### Setting the uniaxial stress of CdSe (wurtzite) through the strain along [1-100] under uniaxial stress

The strain along [1-100] under uniaxial stress is sought at which the uniaxial stress of CdSe (wurtzite) reaches -0.60 GPa, within 0.08 GPa. This is answered by calculations with optB88-vdW in CP2K. Only the settings -2.4, -1.2, +1.2 and +2.4 % are available for runs.

The first run is made at -2.4 %. It gives -0.81 GPa.

+1.2 % is chosen next. The reason is that the current value is too low and more stretching needs more tensile stress. The run at +1.2 % gives 0.44 GPa.

Between -2.4 % and +1.2 %, the target is crossed. Next, -1.2 % is chosen. The result is -0.42 GPa.

Between -2.4 % and -1.2 %, no further settings are available. The target of -0.60 GPa falls between their results, but neither is within the tolerance. The closer value, -0.42 GPa, is given by -1.2 %. By a straight line between the two results, the target would be reached at about -1.8 %.